One candidate at a time, the degree of spin polarisation near the Fermi level of 10 crystals that contain selenium is calculated with vdW-DF-C09 in SIESTA until one comes to 37 % within 3 %. Structures come from an earlier relaxation with PBE+D3(BJ). Known values of mean atomic mass for all candidates are as follows.

```
candidate,structure,mean atomic mass (u)
VAlTe2Se2,Pm,82
V2Se3S,P3m1,62
ZrVSe2S2,Pm,61
TaReSeS3,P3m1,90
MnAlGaSe4,R3m,67
ReMoSeS3,P3m1,76
V2SeS3,P3m1,46
ReWSeS3,P3m1,91
VSn2Se6,P-3m1,85
TaReSe2S2,P3m1,98
```

For crystals that contain selenium, earlier data link a higher mean atomic mass to a lower degree of spin polarisation near the Fermi level in most cases, and this steers the selection. Candidate one is ReWSeS3: 7 %. The last result is too low, so a crystal with a lower mean atomic mass comes next: ReMoSeS3, at 76 u. It gives 7 %. The result falls short, so a lower mean atomic mass is tried: ZrVSe2S2, at 61 u, gives 73 %. Drawing a straight line through the last two points gives a mean atomic mass of roughly 69 u. Nearest among the rest is MnAlGaSe4 (67 u), yielding 19 %. A straight line through the last two results puts the target at a mean atomic mass of about 65 u. Of those left, V2Se3S comes nearest (62 u) and gives 36 %. The result is close enough to the target, and the search among crystals stops here.